Goal: among 11 crystals of three elements, one with an elastic constant C11 of 84 GPa, within 10 GPa. Candidates run one by one with PET-OMAD-S+D3(BJ) in UPET 0.3.1.

Earlier calculations give the mean nearest-neighbour distance of each candidate:

| candidate | structure | mean nearest-neighbour distance (Å) |
|---|---|---|
| ScInN2 | P3m1 | 2.09 |
| Ga2AsP | P3m1 | 2.36 |
| ZnSiN2 | R3m | 1.77 |
| GaAlN2 | R-3m | 2.04 |
| Si5PbC6 | P3m1 | 1.90 |
| Zn2BrN | P3m1 | 2.06 |
| CdZnS2 | P3m1 | 2.35 |
| Zn2PCl | P3m1 | 2.31 |
| Cd2PI | P3m1 | 2.56 |
| CaAl2S4 | spinel | 2.45 |
| Al3SbP2 | P3m1 | 2.39 |

Among crystals of three elements, a larger mean nearest-neighbour distance has mostly gone with a lower elastic constant C11 in earlier results. The choice follows this.

1. Si5PbC6 first: 403 GPa.
2. The result is too high, so Ga2AsP follows, its mean nearest-neighbour distance larger at 2.36 Å. Result 138 GPa.
3. By a straight line through the last two points, the target lies near 2.45 Å in mean nearest-neighbour distance. CaAl2S4 (2.45 Å) is nearest and gives 82 GPa.

It is within tolerance, so this is the crystal sought.